## Selecting from crystals that contain aluminium by elastic constant C12

Which of 12 crystals that contain aluminium has an elastic constant C12 of 39.86 GPa, within 1.00 GPa? We calculate the elastic constant C12 one candidate at a time with PBE+D4 in CP2K 2026.2.

We start from the volume per atom of the candidates, as found in earlier calculations.

```
candidate          volume per atom (Å³)
AlGa2As2P (I-4m2)                  22.0
Al3BAs4 (P-43m)                    20.3
Al2SeS (P-6m2)                     22.8
Al2AsP (R3m)                       21.5
AlIn2Sb2P (P3m1)                   29.9
Al4TeSe2S (P3m1)                   25.1
Al2SbP (P-4m2)                     24.4
Al3BN4 (P-43m)                      9.2
Al3AsP2 (I-4m2)                    21.1
Al2SbAs (P3m1)                     26.0
AlBBiAs (P3m1)                     21.9
AlP (wurtzite)                     20.3
```

We are guided by a trend from earlier results for crystals that contain aluminium: a larger volume per atom mostly comes with a lower elastic constant C12.

Starting with Al3BAs4, we obtain an elastic constant C12 of 57.21 GPa. The result is above the target. Next is Al2SeS, with a larger volume per atom of 22.8 Å³, giving 27.83 GPa. Drawing a straight line through the latest two results gives a volume per atom of about 21.8 Å³. We calculate AlBBiAs (21.9 Å³) and obtain 39.39 GPa. With this result the crystal meets the target of 39.86 GPa, and we stop after three runs.